The question is which of 9 crystals of space group Pca2_1 has a formation energy of -2.90 eV/atom, within 0.10 eV/atom. The formation energy is calculated with MACE-MPA-0 in MACE, one candidate at a time. Earlier calculations already give the volume per atom of every candidate. They are listed below.

| candidate | volume per atom (Å³) |
|---|---|
| CdSnO3 | 12.875 |
| TiNbO4 | 11.930 |
| ZnAlNO | 11.358 |
| CuSnO3 | 11.287 |
| HfO2 | 11.245 |
| PdPtSe4 | 20.149 |
| ZrO2 | 11.819 |
| TiS2 | 17.175 |
| PdPtTe4 | 25.091 |

For crystals of space group Pca2_1, earlier results show a higher formation energy mostly in those with a larger volume per atom. The search follows this. For ZrO2, the first candidate, the result is -3.51 eV/atom. The result is below the target, so I took CdSnO3, with a larger volume per atom of 12.875 Å³. It gives -1.49 eV/atom. A linear estimate through the last two results puts the volume per atom at about 12.138 Å³. The nearest remaining crystal, TiNbO4 at 11.930 Å³, gives -2.90 eV/atom. That meets the target of -2.90 eV/atom, and the search stops after three runs.